Which biaxial strain in the (100) plane gives YSc3B2N6 (Cm) the effective electron mass we want

This search looks for the biaxial strain in the (100) plane that gives YSc3B2N6 (Cm) an effective electron mass of 1.06 mₑ, within 0.01 mₑ. All runs use LDA in CP2K 2026.2. The crystal structures had been relaxed with PBEsol before these calculations. Runs can only be done at the following settings: -3, -2, -1 and 0 %.

The first result, at 0 %, is 1.25 mₑ.

The first run already used the setting at one end of the range, and the result came out too high. That leaves only the settings on one side, so the next run uses −2 %, which gives 1.11 mₑ.

A linear estimate based on the last two runs lands at about −2.7 %. The run at the nearest setting, −3 %, gives 1.06 mₑ.

That lands within the tolerance, so we are done after three runs.